## Finding a crystal with a given formation energy among crystals that contain magnesium

The question here is which of 11 crystals that contain magnesium has a formation energy of -0.3819 eV/atom, within 0.0900 eV/atom. The formation energy is calculated with PBEsol in VASP, one candidate at a time.

We already have the mean nearest-neighbour distance of every candidate from earlier calculations. These values are:

```json
[
  {"candidate": "MgZn5Te3Se3", "structure": "P3m1", "mean nearest-neighbour distance (Å)": 2.5164},
  {"candidate": "Lu2MgO4", "structure": "I4/mmm", "mean nearest-neighbour distance (Å)": 1.9965},
  {"candidate": "MgNiCu", "structure": "P3m1", "mean nearest-neighbour distance (Å)": 2.5405},
  {"candidate": "Mg3Cd5Si4", "structure": "P-43m", "mean nearest-neighbour distance (Å)": 2.7332},
  {"candidate": "MgCd6Hg5Te6S6", "structure": "P31m", "mean nearest-neighbour distance (Å)": 2.6209},
  {"candidate": "Mg3PH3", "structure": "Pm-3m", "mean nearest-neighbour distance (Å)": 2.3937},
  {"candidate": "MgZn3Se4", "structure": "Cm", "mean nearest-neighbour distance (Å)": 2.4560},
  {"candidate": "Mg3CuO4", "structure": "Pm-3m", "mean nearest-neighbour distance (Å)": 2.0992},
  {"candidate": "MgZnCd2Se4", "structure": "Amm2", "mean nearest-neighbour distance (Å)": 2.5221},
  {"candidate": "Mg3Cd3SeS5", "structure": "Cm", "mean nearest-neighbour distance (Å)": 2.4770},
  {"candidate": "Mg3PCl3", "structure": "Pm-3m", "mean nearest-neighbour distance (Å)": 2.5938}
]
```

The choice is guided by what earlier results show for crystals that contain magnesium: where the mean nearest-neighbour distance is larger, the formation energy is mostly higher as well.

1. Starting with Mg3Cd3SeS5, we obtain -0.9880 eV/atom.
2. The value lies below the target. The next candidate, MgCd6Hg5Te6S6, has a larger mean nearest-neighbour distance of 2.6209 Å and yields -0.3525 eV/atom.

That matches the target of -0.3819 eV/atom, so this crystal is the one sought.